**The net spin moment per atom across films that contain cobalt: a search for a set value**

Which of 11 films that contain cobalt has a net spin moment per atom of 0.368 μB, within 0.060 μB, is determined by calculating the net spin moment per atom of one candidate at a time with r2SCAN in the unnamed plane-wave code. Before these calculations, all structures were relaxed with PBE. Values of density of states near the Fermi level for the candidates, as obtained in earlier calculations, are collected below.

| candidate | crystal structure | film | DOS within 0.2 eV of the Fermi level (states/eV per atom) |
|---|---|---|---|
| FeCo2Pt(110) | – | 8 Å, Pt at the surface | 0.70 |
| Fe7Co2C3(100) | – | 8 Å, Co at the surface | 0.59 |
| Fe5Co(010) | Cmmm | 4.0 Å | 0.95 |
| CoSi(110) | CsCl type | 9.8 Å | 0.31 |
| Fe3CoPd(0001) | – | 8 Å, Pd at the surface | 0.67 |
| Fe3CoNiPt(010) | Amm2 | 7.4 Å | 0.86 |
| Mn4Al6Co5Ni5(110) | – | 10 Å, Mn at the surface | 0.52 |
| CoNiPt(11-20) | P3m1 | 6.6 Å | 0.79 |
| MnFeCo5(100) | – | 8 Å, Mn at the surface | 0.67 |
| Fe2CoPd(110) | P4/mmm | 7.8 Å | 0.63 |
| Fe3Co2(0001) | R-3m | 8.2 Å | 0.63 |

Earlier results show that for films that contain cobalt the net spin moment per atom is mostly larger when the density of states near the Fermi level is higher. The choice of candidates follows this trend.

1. Starting with Fe3Co2(0001), the calculated net spin moment per atom is 2.457 μB.
2. Since the value exceeds the target, the search moves to a lower density of states near the Fermi level and takes CoSi(110) (0.31 states/eV per atom). Its result is 0.373 μB.

The value is within the tolerance of the target, so this is the crystal that was looked for, and two runs were needed.